At which biaxial strain in its plane does the mean nearest-neighbour distance of SnS2 (single layer) reach 2.6327 Å? We allow a tolerance of 0.0020 Å and find the answer with TPSS calculations in VASP. Before we look for an answer, keep in mind that calculations can only be run at a fixed set of settings, namely 0, +1, +2 and +4 %.

As a starting point we choose 0 %, and the calculation gives 2.5910 Å. Let us use what we know from physics. The current value is too low, and stretching a crystal usually moves its atoms apart. That points us toward +2 %, and the calculation gives 2.6112 Å. A linear estimate from the last two runs puts the target at about +4.1 %. The nearest setting we can use is +4 %, which gives 2.6318 Å. Because this is within the tolerance, the search is finished after three runs.